We want to find the biaxial strain in the (001) plane at which TiRuPb2O6 (Pmm2) has a density of 8.708 g/cm³, give or take 0.010 g/cm³. To get there, we run PBE in the unnamed code. We can only run it at -1.6, -0.8, 0, +0.8 and +1.6 %, so those are the settings to pick from.

Our first run is at 0 %, and it comes out at 8.647 g/cm³. So far the result is too low. The physics helps here: stretching a crystal usually lowers its density. Following that, we pick -1.6 %, which comes out at 8.762 g/cm³. From a straight line through the last two runs, the target should be around -0.85 %. We run at -0.8 %, the nearest available setting, and get 8.711 g/cm³. That's within the tolerance of the target, so we can stop here.